In this section, the biaxial strain in the (001) plane was sought at which the in-plane stress of TiGeO4 (I-4m2) reached 3.0 GPa to within 0.7 GPa. The runs were made with PET-OMAD-S+D3(BJ) in UPET. No settings other than -2.4, -1.2, +1.2 and +2.4 % could be used for the runs.

A first run was made at −1.2 %. It gave −3.7 GPa. So far the result had been too low. It is known that more stretching needs more tensile stress. The search therefore moved to +1.2 %, and this gave 3.3 GPa. This result met the target of 3.0 GPa within the tolerance, which ended the search after two runs.